Finding a target transverse speed of sound among crystals that contain arsenic

The task is to find, among 16 crystals that contain arsenic, a crystal whose transverse speed of sound is 2.764 km/s within 0.030 km/s. I run PET-MAD-S 1.6+D3(BJ) in UPET 0.3.1 for one candidate after another. For each candidate I already have the mean atomic mass, shown in the table below.

| candidate | structure | mean atomic mass (u) |
|---|---|---|
| AlIn2As2P | Cm | 72.9 |
| AlGa2As3 | P3m1 | 65.2 |
| GaIn2As2N | I-4m2 | 77.2 |
| CaAlAsO | P6_3mc | 39.5 |
| InAs | wurtzite | 94.9 |
| AlGa3Sb3As | R3m | 84.5 |
| Al3GaSbAs3 | R3m | 62.1 |
| Al2Ga2InAs5 | R3m | 68.3 |
| In3AsP2 | Cm | 80.2 |
| In3SbAsP | Pm | 95.4 |
| AlInAsP | P3m1 | 61.9 |
| AlGa3In3As7 | R3m | 78.9 |
| CdSiAs2 | I-42d | 72.6 |
| AlGa4Sb3AsP | Cm | 77.7 |
| AlIn6As7 | R3m | 88.6 |
| K4Ag2BiAs | Amm2 | 82.0 |

To pick candidates, I rely on what earlier results show for crystals that contain arsenic: those with a higher mean atomic mass mostly have a lower transverse speed of sound.

My first calculation is for GaIn2As2N, which gives 2.501 km/s. Since the value is too low, I move to Al2Ga2InAs5, whose mean atomic mass is lower at 68.3 u. The result is 2.755 km/s. This is the crystal I was looking for, so the search ends after two runs.